**Mean nearest-neighbour distance of K3TaO8 (I-42m) as a function of biaxial strain in the (001) plane**

The question is: what biaxial strain in the (001) plane brings the mean nearest-neighbour distance of K3TaO8 (I-42m) to 1.833 Å, to within 0.001 Å? The calculations use PBEsol in VASP 6.6.1. For this question, the set of allowed settings is fixed: -1.5, -0.75, 0, +0.75 and +1.5 %.

The first run, at 0 %, gives 1.840 Å. At this point the result is too high. It is known that stretching a crystal usually moves its atoms apart. Applying this, the next setting is -1.5 %, and the run gives 1.827 Å. A straight line through the last two runs reaches the target at about -0.81 %. The nearest available setting is -0.75 %, and it gives 1.833 Å. This meets the target: at -0.75 %, the result is 1.833 Å.